Which of the crystals that contain antimony has the wanted minimum direct gap

Which of 10 crystals that contain antimony has a minimum direct gap of 1.738 eV, within 0.100 eV? We calculate the minimum direct gap for one candidate at a time with LDA in SIESTA. The structures were relaxed beforehand with PBE. We already have the mean atomic mass for all candidates. The table lists it.

```json
[
  {"candidate": "Al2InSb3 (P3m1)", "mean atomic mass (u)": 89},
  {"candidate": "AlGaSbP (R3m)", "mean atomic mass (u)": 62},
  {"candidate": "BaMg2Sb2 (P-3m1)", "mean atomic mass (u)": 86},
  {"candidate": "K3Nb2SbO9 (P4/mmm)", "mean atomic mass (u)": 38},
  {"candidate": "Li4CuAgSb2 (R3m)", "mean atomic mass (u)": 55},
  {"candidate": "Y2TaSbO8 (Cm)", "mean atomic mass (u)": 51},
  {"candidate": "Al4Sb2AsP (P1)", "mean atomic mass (u)": 57},
  {"candidate": "Al2GaSb3 (P3m1)", "mean atomic mass (u)": 81},
  {"candidate": "AlSbO4 (P3_121)", "mean atomic mass (u)": 35},
  {"candidate": "Y2BiSbO7 (Imma)", "mean atomic mass (u)": 56}
]
```

For crystals that contain antimony, earlier results show that a higher mean atomic mass mostly goes with a smaller minimum direct gap. This guides the choice. The first calculation, for Y2TaSbO8, gives a minimum direct gap of 3.349 eV. Since the value is too high, the next candidate has a higher mean atomic mass. That is Al2GaSb3, with 81 u. Its result is 0.294 eV. A linear estimate from the last two points gives a mean atomic mass of about 67 u. Of those left, AlGaSbP comes nearest, with 62 u. It gives 0.304 eV. The value is too low. Next comes Li4CuAgSb2, whose mean atomic mass is lower, at 55 u. It gives 0.353 eV. The search stopped after four runs without a match. The guiding rule and the results place the wanted mean atomic mass between 51 u and 55 u. No untried crystal lies in this interval. The closest value, 0.353 eV, belonged to Li4CuAgSb2.